### Pressure as a means of setting the isotopically pure lattice thermal conductivity at 300 K of CaZn2As2 (P-3m1)

This page records a search for the pressure that brings the isotopically pure lattice thermal conductivity at 300 K of CaZn2As2 (P-3m1) to 6.3 W/(m K) (tolerance 0.1 W/(m K)), using PET-OMAD-S+D3(BJ) as implemented in UPET. The setting may take the values 0, 2, 4 and 6 GPa and no others.

The first run, at 0 GPa, gives 5.4 W/(m K). The value from the first run, taken at an end of the range, was too low. Since the search cannot go further in that direction, it proceeds to 4 GPa, where the value is 6.9 W/(m K). Fitting a straight line to the two most recent points suggests about 2.4 GPa. The closest setting that can be used is 2 GPa, where the result is 6.2 W/(m K). The result is within the tolerance, so no further runs are needed. The search required three runs in total.